Calculations with PBEsol in VASP, one candidate at a time, look for a minimum direct gap of 0.661 eV within 0.060 eV among 9 crystals of space group R-3m that contain carbon.

Below are the mean nearest-neighbour distances of all candidates, as calculated earlier.

```
candidate  mean nearest-neighbour distance (Å)
Ga4C3                                   2.0045
CdCN2                                   1.5168
SrAs2C                                  2.1168
B4C3                                    1.6117
ScAl2CNO                                1.9684
Al4C3                                   1.9659
SiC                                     1.7509
B4C                                     1.6122
ScAlCO                                  1.9887
```

In earlier results for crystals of space group R-3m that contain carbon, mean nearest-neighbour distances and minimum direct gaps mostly move in opposite directions: a larger mean nearest-neighbour distance usually means a smaller minimum direct gap. This guides the choice. For ScAl2CNO, the first candidate, minimum direct gap is 0.758 eV. The value is above the target, so the next candidate has a larger mean nearest-neighbour distance. This is Ga4C3 (2.0045 Å), which gives 1.204 eV. Contrary to the rule of thumb, Ga4C3 moved the result away from the target. Something besides mean nearest-neighbour distance matters here. The search goes on. Since the result exceeds the target, the next candidate should have a larger mean nearest-neighbour distance. SrAs2C is chosen (2.1168 Å), and 0.628 eV is obtained. Match found after three runs: this crystal meets 0.661 eV within tolerance.